# Tuning the volume per atom of Rb2CuSbCl6 (P-3m1) by pressure

Target: a volume per atom of 26.91 Å³ for Rb2CuSbCl6 (P-3m1), within 0.20 Å³. Setting: pressure. Method: PBEsol in Quantum ESPRESSO 7.5. Calculations are available only at 0, 1.5, 3, 4.5 and 6 GPa.

The search begins at 4.5 GPa, with a result of 23.16 Å³. Because pressure lowers the volume per atom, a result that is too low points to 3 GPa. That setting gives 24.05 Å³. The value moved the right way but not far enough. Going on to 1.5 GPa gives 25.22 Å³. The last two runs suggest, by a straight line, about -0.7 GPa. The closest setting we can use is 0 GPa. It yields 27.00 Å³. The tolerance is met, and the search ends here.

The runs are summarized below in the order performed.

```
pressure (GPa)  volume per atom (Å³)
4.5                            23.16
3                              24.05
1.5                            25.22
0                              27.00
```